The task is to find the biaxial strain in the (0001) plane that brings the band gap of YAlO3 (R32) to 4.356 eV, within 0.040 eV. Each run is a PBE calculation in CP2K. These calculations use structures that were relaxed with r2SCAN. Only the settings -2, -1, 0, +1 and +2 % are open to us.

First run: at 0 %, the result is 4.177 eV. Too low so far. We cannot yet tell which way to move. The second run, at +1 %, yields 3.985 eV. Fitting a straight line to the last two runs gives about −0.9 %. So the next run is at −1 %. It gives 4.369 eV. The result is close enough to 4.356 eV. The search is complete after three runs.

All runs so far are collected below in the order in which they were carried out.

```
strain (%)  band gap (eV)
0                   4.177
1                   3.985
−1                  4.369
```